We look for the strain along [1-100] under uniaxial stress that brings the minimum direct gap of YAlO3 (R32) to 4.32 eV, within 0.02 eV, calculating each setting with PBEsol in VASP. Only the settings -1.2, 0, +1.2 and +2.4 % are available, so the search is limited to these values.

The search opens with a run at +2.4 %, which gives 4.06 eV. The value from the first run, made at the extreme setting, is too low. With only one direction left, we take 0 % next. The result is 4.26 eV. Following a straight line through the two latest results, the target should lie near -0.7 %. The run at -1.2 %, the nearest setting, gives 4.35 eV. Neither -1.2 % nor 0 % gives a result within the tolerance, although the target of 4.32 eV lies between them and they are neighbours. The better of the two is -1.2 % with 4.35 eV. A straight line through both results crosses the target near -0.8 %.

All runs so far are collected in the following table, in chronological order.

| strain (%) | minimum direct gap (eV) |
|---|---|
| 2.4 | 4.06 |
| 0 | 4.26 |
| -1.2 | 4.35 |